We wanted to find the biaxial strain in its plane at which the band gap of ZrTiSeS3O2 (single layer) came to 1.015 eV, within 0.020 eV, and answered this with LDA calculations in SIESTA 5.4.2. Before these calculations, the crystal structures had been relaxed with PBEsol. Runs could be carried out only at 0, +1, +2 and +4 %, so the search was restricted to these settings.

Starting at 0 %, we found 0.579 eV. With the first run at the end of the available range and its result too low, every remaining candidate lay on one side. We took +2 % next and obtained 0.815 eV. A straight line through the last two runs reached the target at about +3.7 %. The nearest available setting was +4 %, which gave 1.011 eV. The value was within the tolerance of the target, which ended the search.